### Selecting one of the crystals of space group P31m that contain nitrogen by its elastic constant C12

In this exercise, the elastic constant C12 of 14 crystals of space group P31m that contain nitrogen is calculated candidate by candidate with PET-OMAD-S in UPET 0.3.1, until one is found at 121.4 GPa within 5.0 GPa.

For each candidate, the formation energy has already been calculated. The table gives these values.

| candidate | formation energy (eV/atom) |
|---|---|
| GaIn5N6 | −0.102 |
| TaVN2 | −1.231 |
| TaVCN | −0.799 |
| TaNbCN | −0.851 |
| Al6P5N | −0.647 |
| In6PN5 | 0.005 |
| Ta3Nb2VN6 | −1.293 |
| Sc3GaIn2N6 | −0.983 |
| HfTaN | −1.262 |
| Ga6PN5 | −0.476 |
| TaWCN | −0.685 |
| TiTaN | −1.332 |
| Sc5AlN6 | −1.826 |
| Al6PN5 | −1.223 |

For crystals of space group P31m that contain nitrogen, earlier results indicate that the elastic constant C12 is mostly lower where the formation energy is higher. The choice of candidate is guided accordingly. We begin with TiTaN, for which the calculation gives 139.5 GPa. Since the value is too high, the next candidate should have a higher formation energy. We choose Al6PN5 (−1.223 eV/atom), which gives 120.7 GPa. The result matches the target of 121.4 GPa within the tolerance, so this is the crystal we were looking for.